**Which of the crystals that contain oxygen has the energy of the first bright exciton we want**

Which of these 16 crystals that contain oxygen has an energy of the first bright exciton of 4.6 eV, within 0.1 eV? We'll check them one by one, using G0W0+BSE in VASP 6.6.1. The geometries here were relaxed with HSE06 first. These calculations used them as they were.

We don't have to calculate the mean atomic mass. It's already known for every candidate:

\begin{tabular}{lr}
\hline
candidate & mean atomic mass (u) \\
\hline
NbAlO4 (C2/m) & 30.6 \\
NbInO4 (P2/c) & 45.3 \\
Na4InBH8Cl2O8 (P-4m2) & 17.7 \\
TiO2 (P6\_3/mmc) & 26.6 \\
Ta2O5 (C2/m) & 63.1 \\
Y2O3 (P-3m1) & 45.2 \\
SiGeO4 (I-4) & 27.5 \\
SiPbO4 (F-43m) & 49.9 \\
Zr2SiGeO8 (I-4m2) & 34.3 \\
Na2InH4BrO4 (P4/nmm) & 25.7 \\
TiSi3O8 (P3m1) & 21.7 \\
Sc3In3WO12 (R3) & 45.0 \\
TiSiO4 (P6\_3mc) & 23.3 \\
SiGeO4 (P222\_1) & 27.5 \\
BaZrAl2O6 (R32) & 37.9 \\
NaLiTa2O6 (R3) & 48.8 \\
\hline
\end{tabular}

Earlier results on crystals that contain oxygen tell us something. Mean atomic masses and energies of the first bright exciton mostly move in opposite directions there. A higher mean atomic mass points to a lower energy of the first bright exciton. That guides the search. For NbInO4, the energy of the first bright exciton is 4.8 eV. That's our starting point. Above target. Next is NaLiTa2O6, whose mean atomic mass is higher, at 48.8 u. We get 4.6 eV. Good. This is the crystal we wanted.